### Which strain along [001] under uniaxial stress gives ZrTa2N3 (C2/m) the wanted density

PBE calculations in VASP are used to find at which strain along [001] under uniaxial stress the density of ZrTa2N3 (C2/m) equals 12.281 g/cm³, within 0.005 g/cm³. Calculations can be carried out only at the following settings: -0.75, 0, +0.75 and +1.5 %.

At 0 %, the first run gives 12.244 g/cm³.

It is known that stretching a crystal usually lowers its density. With the current value too low, the search moves to -0.75 %, and the run returns 12.279 g/cm³.

The search is complete, since this value is within the tolerance.